**A crystal with the wanted minimum optical phonon frequency among crystals that contain phosphorus**

Which of these 12 crystals that contain phosphorus has a minimum optical phonon frequency of 88.58 cm⁻¹, within 2.00 cm⁻¹? The minimum optical phonon frequency is calculated with PBEsol in VASP, one candidate at a time.

The candidates and their known values of mean atomic mass are listed below.

```
candidate    structure  mean atomic mass (u)
AlGa2PN2          P3m1                  37.6
Na3P          P6_3/mmc                  25.0
AlSbAsP         Pmn2_1                  63.7
ScGaAsP            R3m                  55.1
Al3In2As3P2       Imm2                  59.7
Al3B2As3P2         R3m                  38.9
Be2SiSnP4          I-4                  36.1
ZnSnAsP           P3m1                  72.5
AlInSbP          P-4m2                  73.6
Al6AsP5          P-4m2                  32.6
Ga2In3P5          Imm2                  63.9
AlGa2P2N          Imm2                  40.4
```

Among crystals that contain phosphorus, a higher mean atomic mass has mostly gone with a lower minimum optical phonon frequency in earlier results, and the search uses that as a guide.

The search begins with Al3B2As3P2, at 54.55 cm⁻¹. The result is below the target, so the next candidate should have a lower mean atomic mass. Na3P, with 25.0 u, comes out at 86.82 cm⁻¹. This crystal is the one we were after, and the search ends.